Strain along [100] under uniaxial stress needed for a target volume per atom in Nb2AsP (Pc)

At which strain along [100] under uniaxial stress does Nb2AsP (Pc) have a volume per atom of 16.28 Å³, within 0.01 Å³? To be answered by PET-OMAD-S calculations in UPET. Runs are available only at -1.5, -1, -0.5 and 0 %.

First run at 0 % gives 16.40 Å³. Because stretching a crystal usually gives it more volume, a value that is too high calls for a step toward -1 %. Run at -1 %: 16.32 Å³. A line through the last two results gives about -1.50 %. Nearest setting is -1.5 %, result 16.29 Å³. The result is close enough to 16.28 Å³. Search ends.